Searching crystals of three elements for a wanted value of effective hole mass

We searched among 12 crystals of three elements for one with an effective hole mass of 1.23 mₑ, within 0.05 mₑ, calculating the effective hole mass of one candidate at a time with PBEsol in Quantum ESPRESSO. Each candidate's minimum direct gap had been calculated earlier. The values were as follows.

| candidate | minimum direct gap (eV) |
|---|---|
| NbAlO4 (C2/m) | 3.835 |
| Al2TeC (I-42d) | 0.613 |
| LiTaO3 (R-3c) | 3.358 |
| Cs2TeBr6 (Fm-3m) | 2.178 |
| TiRuO3 (R3c) | 0.338 |
| CsCaH3 (cubic perovskite) | 2.882 |
| TaRhO4 (I4_1md) | 0.975 |
| V2PbO6 (Pnma) | 2.070 |
| Ca2PCl (R-3m) | 1.633 |
| ZrCoP (half-Heusler) | 2.017 |
| Al3Si6N11 (P4bm) | 1.221 |
| Al2CS (P-4m2) | 1.300 |

Among crystals of three elements, earlier results showed that the effective hole mass was mostly larger where the minimum direct gap was larger. The search followed this trend.

1. Starting with Al2TeC, we found an effective hole mass of 0.41 mₑ.
2. The value lay below the target, so the search moved to a larger minimum direct gap. For ZrCoP, with 2.017 eV, the calculation gave 1.21 mₑ.

The value was close enough to 1.23 mₑ, and the search stopped with this crystal.